I wanted to find the biaxial strain in the (110) plane at which AlPt3 (Cu3Au type) has a density of 16.643 g/cm³ (tolerance 0.030 g/cm³), so I ran VASP with LAK at several settings. The settings available to me are -1.6, -0.8, 0, +0.8 and +1.6 %, and nothing in between.

Starting at 0 %, I got a value of 16.779 g/cm³. The value so far was too high. Since stretching a crystal usually lowers its density, I knew which side to go to, and the next run at +0.8 % gave 16.623 g/cm³. That falls within the tolerance, so I did not need further runs. It took two runs in all. Interpolating between the runs, exactly 16.643 g/cm³ would be reached at about +0.697 %.